To find which of 11 crystals of space group P3m1 reaches a minimum direct gap of 2.608 eV within 0.060 eV, we ran PBE+D3(BJ) calculations in VASP 6.6.1, one candidate at a time.

Earlier calculations had given the formation energy for every candidate, as shown in the following table.

\begin{tabular}{lr}
\hline
candidate & formation energy (eV/atom) \\
\hline
Ag4I3Cl & -0.3854 \\
Hf3Se2S4 & -1.5747 \\
Li2CuBr2Cl & -1.2720 \\
ZrPI & -0.9507 \\
AgAuBr2 & -0.1672 \\
PtSn2SeS5 & -0.4606 \\
LaScTe3 & -1.1154 \\
LaAlO3 & -2.8435 \\
Al8Se5S3 & -0.7441 \\
W3MoTe4S4 & -0.4902 \\
AuBiO2 & -0.3526 \\
\hline
\end{tabular}

The choice followed earlier results for crystals of space group P3m1, in which a higher formation energy was mostly accompanied by a smaller minimum direct gap.

A first calculation for Al8Se5S3 gave 2.346 eV.

The result fell short of the target, so we went to ZrPI, whose formation energy of -0.9507 eV/atom is lower. It gave 1.665 eV.

The result for ZrPI moved away from the target, against the rule of thumb, so the formation energy was not all that counted. The search went on. Since the result was too low, we chose Hf3Se2S4, with a lower formation energy (-1.5747 eV/atom). Its result was 1.324 eV.

For Hf3Se2S4, the value moved away from the target, which showed that the formation energy was not the only factor. We carried on with the search. Since the result was too low, we chose LaAlO3, with a lower formation energy (-2.8435 eV/atom). Its result was 2.635 eV.

It was within the tolerance, so this crystal was the one sought and the search stopped.